Crystals that contain tantalum: search for a crystal with the required formation energy

This record covers a search among 9 crystals that contain tantalum for a formation energy of -0.39 eV/atom within 0.04 eV/atom. The formation energy of each candidate was calculated individually, using PET-OMat-S in UPET. For all candidates, the mean atomic mass was available beforehand, as listed below.

```
candidate        mean atomic mass (u)
TiTa3C4 (P3m1)                   79.8
TaNb7N8 (Fmm2)                   59.0
Ta3Nb3C2N4 (C2)                  75.1
TaNb3VN5 (Cm)                    58.1
TiTaSi2 (Pmmm)                   71.2
TaVTeSe7 (P1)                    91.2
TaWC2 (P-6m2)                    97.2
Ta3Si5 (P4/mmm)                  85.4
ZrTa3C4 (C2/m)                   85.3
```

Earlier results for crystals that contain tantalum showed that those with a higher mean atomic mass mostly had a higher formation energy. This trend was used to choose the next candidate. Ta3Nb3C2N4 was calculated first. Its formation energy came out at -0.84 eV/atom. To bring the value up, a higher mean atomic mass was needed. TaVTeSe7, at 91.2 u, was calculated and returned -0.42 eV/atom. The result met the target of -0.39 eV/atom within the tolerance, so this was the crystal being sought.